Screening crystals of space group P-3m1 for a target net spin moment per atom

Calculations with PBEsol in the unnamed plane-wave code are carried out on 13 crystals of space group P-3m1, one at a time, to find one with a net spin moment per atom of 0.25 μB, within 0.04 μB. The table below lists the previously calculated density of states near the Fermi level for each of the candidates.

```
candidate	DOS within 0.2 eV of the Fermi level (states/eV per atom)
Pr2SeO2	2.608
MnCrSe2	0.549
Sr2CrGeO6	0.485
Fe2Si	0.572
Co2Rh	1.049
CrFe2	1.001
MnFe2	1.185
Sr2ReGeO6	0.242
Co3Ni2Ir	1.300
KErH2	1.677
K2IrF6	0.807
CrNiSe2	0.631
MnAg2N2	0.394
```

The selection of candidates is guided by earlier results for crystals of space group P-3m1, in which a higher density of states near the Fermi level mostly goes with a larger net spin moment per atom.

Starting with Sr2CrGeO6, the result obtained is 0.20 μB.

The value lies below the target. The search therefore moves to Fe2Si, whose density of states near the Fermi level of 0.572 states/eV per atom is higher, and obtains 0.67 μB.

Since the result exceeds the target, the next candidate should have a lower density of states near the Fermi level. MnCrSe2, at 0.549 states/eV per atom, is selected and yields 0.23 μB.

This crystal meets the criterion, and no further candidates need to be examined.